### Reaching a target volume per atom in Ru3Mo (Imm2) by varying the strain along [001] under uniaxial stress

Goal: a volume per atom of 13.71 Å³ for Ru3Mo (Imm2), within 0.01 Å³, by choosing the strain along [001] under uniaxial stress. Method: PBEsol, run in Quantum ESPRESSO 7.5. Only the settings -0.75, 0, +0.75 and +1.5 % are open to us.

The starting point is 0 %. There the value is 13.76 Å³.

So far the value is too high. We know that stretching a crystal usually gives it more volume. The search therefore moves to -0.75 %. The result is 13.71 Å³. This falls within the tolerance. No further runs are needed.